## Screening crystals of three elements by effective electron mass

Our task is to find, among 12 crystals of three elements, a crystal with an effective electron mass of 0.086 mₑ, within 0.010 mₑ. Each candidate gets its own PBEsol+D3 calculation in GPAW 26.7.0.

Earlier calculations already give the minimum direct gap of each candidate, so we list them here.

```
candidate         structure  minimum direct gap (eV)
Al2PBr                  R3m                    0.764
Ga3AlAs4               P3m1                    0.664
In4Se3S                P3m1                    0.467
Al2CdS4              spinel                    2.499
Ga2PBr                  R3m                    1.318
CsSrCl3    cubic perovskite                    5.217
Al2HgS4              spinel                    1.464
CuSbI4                 P2/m                    0.509
GaInS2                P-3m1                    1.000
Al3SbAs2               P3m1                    0.773
H4NF                 P6_3mc                    6.610
CuSbBr4                P2/m                    0.840
```

For crystals of three elements, earlier results tell us something useful: when the minimum direct gap is larger, the effective electron mass is mostly larger too. So we let the minimum direct gap steer the search. We try Ga2PBr first and find 0.374 mₑ. Since we're above the target, we try In4Se3S, with its smaller minimum direct gap of 0.467 eV. It gives 0.082 mₑ. Here we find it: this is the crystal we are after.